Which biaxial strain in the (001) plane yields a mean nearest-neighbour distance of 2.543 Å (within 0.001 Å) for Al2SbAs (P-4m2)? We answer with PBEsol calculations in VASP. Runs are possible at 0, +1, +2 and +3 %, and at no other setting.

We start at 0 % and obtain 2.534 Å. The current result is too low. We use the fact that stretching a crystal usually moves its atoms apart and choose +2 % as the next setting. This run gives 2.553 Å.

The last two runs, joined by a straight line, reach the target near +0.9 %. The run at +1 %, the nearest setting, returns 2.543 Å. We accept this result, since it falls within the tolerance around the target 2.543 Å. The search ends after three runs.